Which of 8 crystals of four elements has a band gap of 3.98 eV, within 0.10 eV? We calculate the band gap for one candidate at a time, with HSE06 in VASP. The crystal structures were relaxed beforehand with PBEsol. The mean atomic mass is already known for every candidate. The table lists it.

| candidate | mean atomic mass (u) |
|---|---|
| YAlIn2N4 (R-3m) | 50.2 |
| Sr4ZrTi3O12 (Pmmm) | 38.9 |
| MgCdHgSe3 (P3m1) | 95.7 |
| HfSiSn2O8 (Pmmm) | 47.7 |
| Bi4PBrO4 (C2/m) | 101.1 |
| HgPbSeS (P3m1) | 129.7 |
| Al4GaIn3O12 (R3) | 35.7 |
| LiGaSeS (P2/m) | 46.9 |

The mean atomic mass helps us here. In earlier results for crystals of four elements, crystals with a higher mean atomic mass mostly had a smaller band gap.

1. First we calculate LiGaSeS. Its band gap is 1.69 eV.
2. Too low. We need a lower mean atomic mass, so we take Al4GaIn3O12 (35.7 u). It gives 4.48 eV.
3. The straight line through the last two results reaches the target at a mean atomic mass of about 37.7 u, and Sr4ZrTi3O12 (38.9 u) is closest among those left. It gives 3.54 eV.

After three runs, the search stops. The results and the search rule point to a mean atomic mass between 35.7 u and 38.9 u. None of the remaining candidates lies there. The nearest value came from Sr4ZrTi3O12: 3.54 eV.